## Pressure and the lattice parameter a of ScGaN2 (P4/mmm)

Calculations with PBE in VASP 6.6.1 show at which pressure the lattice parameter a of ScGaN2 (P4/mmm) comes to 3.1067 Å, within 0.0030 Å. The calculations can be done at 0, 3, 6 and 12 GPa only.

First, a run at 0 GPa. It gives 3.1204 Å.

A value that is too high calls for a change of setting. Since pressure usually shortens the lattice parameters, the change went toward 3 GPa. This gave 3.1051 Å. The result lies within the tolerance. No further runs are needed.